We look for the pressure that brings the volume per atom of AlB2SbP2 (P3m1) to 16.6 Å³ within 0.1 Å³, using PBE in VASP. Runs are possible at 0, 2.5, 5 and 10 GPa, and at no other setting.

The first run, at 0 GPa, gives 17.0 Å³. The current result is too high. We use the fact that pressure lowers the volume per atom and choose 5 GPa as the next setting. This run gives 16.3 Å³. A straight line through the last two runs reaches the target at about 2.9 GPa. The nearest available setting, 2.5 GPa, gives 16.6 Å³. The result meets the target 16.6 Å³ within the tolerance, and we stop here after three runs.